**Exercise: setting the in-plane stress of MgZnO2 (Cm) by changing the biaxial strain in the (001) plane**

At which biaxial strain in the (001) plane does the in-plane stress of MgZnO2 (Cm) reach -5.853 GPa, within 0.500 GPa? We answer this with PET-OMat-S+D3(BJ) calculations in UPET. Keep in mind that runs exist for -3, -1.5, +1.5 and +3 % only.

The calculation at +1.5 % comes out at 2.601 GPa. So far the value is too high. Since more stretching needs more tensile stress, the next run uses -1.5 %, which gives -2.792 GPa. Drawing a straight line through the last two results, we expect the target at about -3.2 %. We run at the closest available setting, -3 %, and get -5.702 GPa. The result is within the tolerance, and the search is finished after three runs.